**SiSn (zinc blende): setting the density by means of strain along [111] under uniaxial stress**

The question addressed here is which strain along [111] under uniaxial stress gives SiSn (zinc blende) a density of 4.305 g/cm³, with a tolerance of 0.004 g/cm³. The answer is obtained from PBE calculations in CP2K 2026.2. Runs can be carried out at -1, 0, +1 and +2 % only.

An initial calculation at -1 % yields 4.334 g/cm³. At this stage the result is too high. It is known that stretching a crystal usually lowers its density. The search therefore moves to +1 %, where the calculated value is 4.276 g/cm³.

The straight line through the two latest results crosses the target at about 0.0 %. Accordingly, the next run is made at 0 %, the closest available setting. It gives 4.305 g/cm³. This result is within the tolerance, and the search ends after three runs.